The task is to find the pressure at which the lattice parameter c of Si5Ge2Sn (P3m1) reaches 12.748 Å, within 0.010 Å, using LDA calculations in CP2K 2026.2. Only the settings 0, 2, 4 and 6 GPa were available for the runs.

The search begins at 0 GPa, with a result of 12.940 Å. The value so far is too high. Since pressure usually shortens the lattice parameters, the next setting is 4 GPa, which gives 12.755 Å. This is within the tolerance, and the search ends after two runs.